### Finding the thickness of a film with (100) faces that gives In (I4/mmm) a chosen work function

The task is to find the thickness of a film with (100) faces at which the work function of In (I4/mmm) reaches 4.195 eV, within 0.020 eV. We answer this with PBEsol calculations in Quantum ESPRESSO. The workflow can run calculations only at 5, 6.7, 8.4 and 10.1 Å.

The search begins with a run at 8.4 Å, which gives 3.943 eV. The value is too low. With only one run we cannot tell the direction, so we try 5 Å next and get 4.194 eV. With that, the target is reached within the tolerance and the workflow stops.